**Target density of ZnCdTe2 (P-4m2) and the corresponding biaxial strain in the (110) plane**

Calculations with PBEsol in the unnamed plane-wave code were used to find the biaxial strain in the (110) plane at which ZnCdTe2 (P-4m2) attains a density of 5.76 g/cm³, within 0.01 g/cm³. The settings available for the runs are limited to -2.4, -1.2, 0, +1.2 and +2.4 %.

Initially, a value of 5.81 g/cm³ was obtained at 0 %. The result up to this point was too high. This, together with the fact that stretching a crystal usually lowers its density, led to +2.4 % being calculated next, and 5.72 g/cm³ was obtained. A straight line through the last two runs reaches the target at about +1.3 %. The nearest available setting, +1.2 %, gave 5.76 g/cm³. This result is within the tolerance, so the search was concluded.